### Search over pressure for a target volume per atom of Sr2HfTiO6 (P4/mmm)

Using VASP 6.6.1 with r2SCAN, I looked for the pressure at which the volume per atom of Sr2HfTiO6 (P4/mmm) came to 12.57 Å³, allowing a deviation of 0.04 Å³. I was limited to runs at 0, 3, 6 and 12 GPa, so no intermediate settings were tried.

I started at 0 GPa, which gave 12.96 Å³. Since pressure lowers the volume per atom and the current value was too high, the next run went to 3 GPa. That run gave 12.75 Å³. A straight line through the last two runs reached the target at about 5.6 GPa. The nearest available setting was 6 GPa, which gave 12.57 Å³. The result was within the tolerance, which ended the search after three runs.